The task is to determine at which share of Mg replaced by Hf the volume per atom of MgB2 (P6/mmm) comes to 9.76 Å³ within 0.01 Å³. Each run is a PET-OMAD-S calculation in UPET. The setting cannot be varied freely here, because results can be obtained at 0, 33.3, 66.7 and 100 % and at no other values.

Starting at 66.7 %, we find 9.67 Å³. The result falls short of the target. To learn which way to go, we add a run at 100 %, which yields 9.76 Å³. This falls within the tolerance, and with it the search ends after two runs in all.